At what biaxial strain in the (0001) plane does CdPbSe2 (R-3m) get a band gap of 0.64 eV, within 0.01 eV? Calculations with r2SCAN in the unnamed code answer that. The available runs are at -1.5, 0, +1.5 and +3 %, and computing at any other setting was not possible.

At +1.5 %, the first calculation comes out at 0.62 eV. The result falls short, but one point can't tell which way to move. At -1.5 %, the second run gives 0.55 eV. From a linear estimate through the last two runs, the target should be near +2.4 %. The closest available setting, +3 %, gives 0.64 eV. That matches 0.64 eV within tolerance, so the search is done.